### Matching a required electron affinity within films that contain oxygen

The aim is to find which of 11 films that contain oxygen has an electron affinity of 3.311 eV, to within 0.100 eV. The electron affinity is calculated for one candidate at a time with PBEsol+D3(BJ) in SIESTA. Structural relaxation was carried out separately, with PBE, before these values were calculated.

The candidates and their band gap, taken from earlier calculations, are shown below.

```json
[
  {"candidate": "AlInHgO4(11-20)", "crystal structure": "R3m", "film": "5.0 Å", "band gap (eV)": 1.642},
  {"candidate": "Zn3GeO4(11-20)", "crystal structure": "R3m", "film": "6.8 Å", "band gap (eV)": 0.883},
  {"candidate": "Al2O3(0001)", "crystal structure": "R-3c", "film": "6.6 Å", "band gap (eV)": 4.995},
  {"candidate": "MgZn2CdO4(11-20)", "crystal structure": "P3m1", "film": "6.7 Å", "band gap (eV)": 1.524},
  {"candidate": "SiGeO4(001)", "crystal structure": "P2_1", "film": "21.4 Å", "band gap (eV)": 2.518},
  {"candidate": "GeSnO4(100)", "crystal structure": "Pmn2_1", "film": "7.7 Å", "band gap (eV)": 0.190},
  {"candidate": "GaInO3(100)", "crystal structure": "C2/m", "film": "12.9 Å", "band gap (eV)": 1.489},
  {"candidate": "MgZn3O4(11-20)", "crystal structure": "P3m1", "film": "4.9 Å", "band gap (eV)": 2.005},
  {"candidate": "LaSO(110)", "crystal structure": "Cmce", "film": "10.9 Å", "band gap (eV)": 1.781},
  {"candidate": "LiAlO2(11-20)", "crystal structure": "R-3m", "film": "7.1 Å", "band gap (eV)": 3.288},
  {"candidate": "AlInCdO4(11-20)", "crystal structure": "R3m", "film": "5.0 Å", "band gap (eV)": 0.831}
]
```

Earlier results for films that contain oxygen show that those with a larger band gap mostly have a smaller electron affinity, which guides the choice of candidate.

The first calculation, for SiGeO4(001), gives an electron affinity of 5.407 eV.

The result exceeds the target, so a crystal with a larger band gap is needed. Al2O3(0001), with 4.995 eV, gives 1.994 eV.

Too low, so LiAlO2(11-20) is chosen next for its smaller band gap of 3.288 eV. Its result is 2.447 eV.

Search closed after three runs. On the evidence gathered, the wanted band gap should lie between 2.518 eV and 3.288 eV. None of the candidates not yet calculated falls in that window. Of those calculated, LiAlO2(11-20) came nearest, at 2.447 eV.